The search concerns HfTi3Si4 (Pmmm): which biaxial strain in the (001) plane gives a volume per atom of 15.35 Å³, within 0.02 Å³? It is carried out with PET-MAD-S 1.6 in UPET. Runs are restricted to the settings -1, -0.5, 0, +0.5 and +1 %.

The first run is made at 0 %. Result: 15.23 Å³. The value so far is too low. Since stretching a crystal usually gives it more volume, +0.5 % was run next. It gave 15.31 Å³.

The direction was right, the step too short. The next run, at +1 %, gives 15.40 Å³. No available setting satisfies the tolerance. +0.5 % and +1 % are neighbours whose results enclose 15.35 Å³, but neither is close enough. +0.5 % is the closest, with 15.31 Å³. Linear interpolation between them gives about +0.72 %.